Solution sheet: pressure and the band gap of Sc4Ga3BN8 (Pm)

We look for the pressure that brings the band gap of Sc4Ga3BN8 (Pm) to 1.990 eV. A deviation of 0.010 eV is allowed. The method is PBE, in Quantum ESPRESSO. The available settings are 0, 1.5, 3 and 6 GPa, and no others.

We begin at 3 GPa and get 2.046 eV. Too high. One point cannot show the direction. We try 1.5 GPa and get 1.991 eV. This is within the tolerance. The search ends.